## On the choice of pressure for a specified density in Rb2CuSbCl6 (P-3m1)

For Rb2CuSbCl6 (P-3m1), the pressure is sought at which the density equals 3.461 g/cm³ within a tolerance of 0.040 g/cm³. The calculations use PBEsol in VASP. At settings other than 0, 1.5, 3, 4.5 and 6 GPa, no runs could be done.

A first run is made at 1.5 GPa. It gives 3.738 g/cm³.

It is known that pressure raises the density. With the current value too high, the search therefore moves to 0 GPa, where the result is 3.487 g/cm³.

This lies within the tolerance, and the search ends after two runs.